The goal is an ionisation energy of 5.679 eV, within 0.030 eV, among 11 single layers. We calculate candidates one by one with PBEsol in GPAW.

Earlier calculations give the band gap for every candidate, as the following table shows.

```
candidate   band gap (eV)
YSbS3               1.802
CrAlBr6             1.771
Ga5In3Se8           1.802
SiGeP2              1.637
NbReWMoS8           1.181
ZrHf2Se4S2          0.490
Y2Sb4Te9            0.987
ZrTi2S6             0.206
Bi3SbTeSe5          0.684
BaSb2Te4            0.788
TaReS4              1.358
```

For single layers, earlier results link a larger band gap to a higher ionisation energy in most cases, and we pick candidates accordingly.

We start with ZrHf2Se4S2, which gives 5.638 eV. This is too low, so we move to a crystal with a larger band gap: Bi3SbTeSe5, with 0.684 eV. It gives 5.693 eV. This crystal matches the target of 5.679 eV, and the search ends.